The maximum zone-centre phonon frequency without LO shift of RuGe (CsCl type) as a function of strain along [001] under uniaxial stress

The target is a maximum zone-centre phonon frequency without LO shift of 167 cm⁻¹ for RuGe (CsCl type), within 1 cm⁻¹. We calculate with PET-OMat-S in UPET to locate the strain along [001] under uniaxial stress that gives it. Runs are available at -2.4, -1.2, 0, +1.2 and +2.4 % and at no other setting.

A first calculation at 0 % gives 157 cm⁻¹. Too low so far. Lacking a direction from a single run, we calculate at -1.2 % and obtain 162 cm⁻¹. The linear estimate from the last two runs points to about -2.4 %, so we run at -2.4 %, the closest available setting. It yields 167 cm⁻¹. This falls inside the tolerance, and no further run is needed.